The question is which pressure gives Te (P3_121) a Debye temperature of 146.97 K, within 3.00 K. It was answered by calculations with r2SCAN in VASP. Bear in mind that we can only look at 0, 0.5, 1, 1.5 and 2 GPa, since those are the settings for which runs can be done here.

At 1.5 GPa, the starting point, the result is 175.74 K. The result lies above the target. To learn which way to move, a second run was made at 1 GPa, and it gives 164.90 K. A straight line through the last two runs reaches the target at about 0.17 GPa. The nearest available setting is 0 GPa, which gives 138.35 K. A straight-line estimate through the last two runs lands at about 0.32 GPa. Since 0.5 GPa is the nearest available setting, that was run next, giving 153.09 K. The search ends without a match. Settings 0 GPa and 0.5 GPa sit next to each other and bracket the target of 146.97 K, yet both miss it by more than the tolerance. Of the two, 0.5 GPa comes closest at 153.09 K, and linear interpolation puts the target at roughly 0.29 GPa.